**Screening crystals of three elements for a given band gap**

Among 10 crystals of three elements, one with a band gap of 1.853 eV, within 0.100 eV, is sought. Calculations use HSE06 in VASP 6.6.1, for one candidate at a time. These calculations start from structures relaxed beforehand with PBEsol.

We already know the mean atomic mass of every candidate. The values are listed here.

| candidate | mean atomic mass (u) |
|---|---|
| CdPbO2 (P2_1/m) | 88 |
| CaPbS2 (R-3m) | 78 |
| Si2GeSn (P-4m2) | 62 |
| Sr3Ti2O7 (I4/mmm) | 39 |
| AgHF2 (R-3m) | 37 |
| Ga4As3P (P-43m) | 67 |
| Al2SiO5 (Pnma) | 20 |
| Si3Ge4Sn (Amm2) | 62 |
| NaSbO3 (R-3) | 39 |
| WTeO6 (P2_1) | 51 |

For crystals of three elements, a higher mean atomic mass mostly goes with a smaller band gap. The search uses this trend to pick candidates.

We start with CaPbS2. The calculated band gap is 2.397 eV.

This lies above the target. We therefore try CdPbO2, whose mean atomic mass is higher, at 88 u. Its result is 1.865 eV.

This crystal meets the target of 1.853 eV. No more candidates need testing.